Finding the share of As replaced by Se that gives Al5GaAs6 (Pmm2) the wanted lattice parameter b

At which share of As replaced by Se does the lattice parameter b of Al5GaAs6 (Pmm2) reach 12.0732 Å, within 0.0040 Å? I answer this question with PET-MAD-S 1.6 calculations in UPET. For this question, I am limited to 0, 4.17, 8.33 and 16.67 %.

My first run is at 4.17 %. The result is 12.0588 Å.

Since the result lies below the target and one run says nothing about the direction, I add a run at 8.33 %, which gives 12.0734 Å.

This is within the tolerance, so the search ends here.

Between the runs, an interpolation places exactly 12.0732 Å at roughly 8.27 %.